## Setting the maximum zone-centre phonon frequency without LO shift of InSb (zinc blende) by biaxial strain in the (111) plane

The target is a maximum zone-centre phonon frequency without LO shift of 164.64 cm⁻¹ for InSb (zinc blende), within 0.40 cm⁻¹. To find the biaxial strain in the (111) plane that gives it, runs with PET-OMat-S in UPET were made. Only the following settings are available for the runs: -2, -1, 0, +1 and +2 %.

The search begins at +2 %, which gives 158.76 cm⁻¹. Because the opening run already used the outermost setting and came out too low, the search could move in one direction only. The next run used 0 %, with the result 161.37 cm⁻¹. A straight line through the last two runs reaches the target at about -2.5 %. The nearest available setting is -2 %, which gives 167.68 cm⁻¹. From a linear estimate through the last two runs, the target lies at about -1.0 %. The closest setting, -1 %, gives 164.60 cm⁻¹. The target of 164.64 cm⁻¹ is met within the tolerance, and no further runs are needed.